### Biaxial strain in the (001) plane and the volume per atom of Si3GeSn2N8 (Pm)

The aim is to find the biaxial strain in the (001) plane at which the volume per atom of Si3GeSn2N8 (Pm) reaches 13.031 Å³, within 0.030 Å³. Calculations with PBEsol in VASP are used to answer this. Because the runs were restricted to 0, +1.2, +2.4 and +3.6 %, intermediate settings are not considered here.

Starting at 0 %, the calculation returns 12.496 Å³. It is known that stretching a crystal usually gives it more volume. With the current value too low, the search therefore continues at +2.4 %, where the result is 12.852 Å³. A straight line through the last two runs reaches the target at about +3.6 %. The nearest available setting is +3.6 %, which gives 13.014 Å³. In total three runs were needed, as this result falls within the tolerance.